# Electron affinity of AlAgS2 (P3m1) as a function of thickness of a film with (11-20) faces: locating a target value

Using the unnamed code with r2SCAN, a series of runs is made to locate the thickness of a film with (11-20) faces at which the electron affinity of AlAgS2 (P3m1) matches 4.33 eV to within 0.02 eV. Structural relaxation was carried out separately, with PBEsol, before the present calculations were run. Calculations can be run only at the following settings: 5.2, 8.7, 12.2 and 15.7 Å.

A first calculation at 15.7 Å returns 4.01 eV. The first run was made at one end of the range of settings, and its value came out too low. Only settings on one side of it therefore remain, so 12.2 Å was run next, giving 4.05 eV.

The last step went the right way but not far enough, so the next run is at 8.7 Å, further on. It gives 4.14 eV. Continuing in the same direction, since the last step did not go far enough, a run at 5.2 Å gives 4.34 eV. The result is within tolerance, which concludes the search.